For 14 crystals of three elements, HSE06@PBE calculations in GPAW determine the minimum direct gap one crystal at a time until one matches 2.764 eV within 0.200 eV. Before these calculations, we relax all crystal structures with r2SCAN. We already know the mean atomic mass of every candidate, as the following table shows.

```
candidate  structure  mean atomic mass (u)
La3YO6            Cm                  60.2
Ga2CdS4       spinel                  54.3
Li4HgP2         R-3m                  41.5
Sr4P2O        I4/mmm                  61.2
Ge3SnO7           C2                  40.8
Tl3AsSe3         R3m                 132.1
NaAgCl2         P3m1                  50.4
W3MoO12         Pmm2                  52.5
Na2PtH6        Fm-3m                  27.5
Cs3AuGe4        Pmmn                 110.8
Ge2SiN4       P2_1/m                  32.8
Zn2SeS        Pmn2_1                  60.4
AlBN2             Cm                  16.5
Ge2SnS3           Cm                  60.0
```

This trend holds for crystals of three elements in earlier results: as the mean atomic mass gets higher, the minimum direct gap mostly gets smaller. It guides which candidate comes next. We start with Cs3AuGe4, whose minimum direct gap comes out as 1.418 eV. To raise the value, the next candidate is Sr4P2O, with a lower mean atomic mass of 61.2 u. It gives 2.120 eV. Since the value is too low, we move to a lower mean atomic mass and calculate NaAgCl2 (50.4 u), which yields 3.491 eV. A linear estimate through the last two results gives a mean atomic mass of about 56.1 u for the target. Ga2CdS4, at 54.3 u, comes closest among those left and yields 2.566 eV. With this result inside the tolerance, the search is complete.